Among 11 crystals of space group P3m1, I wanted one with an elastic constant C44 of 14 GPa, to within 3 GPa. The elastic constant C44 was calculated with SevenNet-0+D3(BJ) in SevenNet for one candidate at a time.

The table below gives the volume per atom of each candidate, taken from earlier calculations.

| candidate | volume per atom (Å³) |
|---|---|
| LaLuY2O6 | 13.919 |
| Bi2TeSe | 31.439 |
| Ga8Se7S | 24.377 |
| Zn4TeSeS2 | 22.391 |
| YSc3Al4In4N12 | 11.092 |
| YScInN3 | 12.681 |
| YScGaN3 | 11.747 |
| YScAlN3 | 11.336 |
| YAlO3 | 11.672 |
| W4Te3Se5 | 21.709 |
| Ga2In2TeSe3 | 28.394 |

Earlier results for crystals of space group P3m1 show that those with a larger volume per atom mostly have a lower elastic constant C44. I used this to guide the choice. For Ga8Se7S, the first one I calculated, the elastic constant C44 is 7 GPa. To bring the value up I chose Zn4TeSeS2, with a smaller volume per atom (22.391 Å³). It gives 16 GPa. That matches the target of 14 GPa within the tolerance, so this crystal is the one, found after two runs.